Searching sheets that contain germanium for a wanted effective hole mass

We look for an effective hole mass of 0.768 mₑ, within 0.040 mₑ, among 10 sheets that contain germanium. The effective hole mass is calculated with rev-vdW-DF2 in VASP, one candidate at a time. We already know the minimum direct gap of each candidate from earlier calculations:

```
candidate            form  minimum direct gap (eV)
Ge2PBr       single layer                     1.22
GeBi2Te4         2 layers                     0.61
Ge2TeSe          3 layers                     0.47
ScGeBiTe4    single layer                     0.92
Ge2Sn2TeSe3  single layer                     0.73
GeI2             4 layers                     2.02
GeSnS2           4 layers                     0.67
Sc2Ge2S5         2 layers                     0.99
TiGeO3       single layer                     2.13
GeSnBi4Te8       2 layers                     0.55
```

Earlier results for sheets that contain germanium show that those with a larger minimum direct gap mostly have a larger effective hole mass. We use this to guide the choice.

1. We begin with ScGeBiTe4 and get 0.410 mₑ.
2. We are below the target. So we look for a larger minimum direct gap. Sc2Ge2S5, at 0.99 eV, gives 0.754 mₑ.

This is the crystal we were looking for.